For CaSi (Cmcm), the pressure is sought at which the lattice parameter a equals 4.360 Å to within 0.009 Å. The lattice parameter a is calculated with r2SCAN using the unnamed plane-wave code. The accessible settings are limited to 0, 2, 4, 6 and 8 GPa, and the answer is therefore confined to these values.

The series began at 0 GPa, with a result of 4.541 Å. Since the value so far is too high and pressure usually shortens the lattice parameters, the search continued with 4 GPa. This run gave 4.439 Å. A linear estimate from the last two results places the target near 7.1 GPa. The run at 8 GPa, the closest setting available, gave 4.354 Å. The target is thus met within the tolerance, and the search concludes.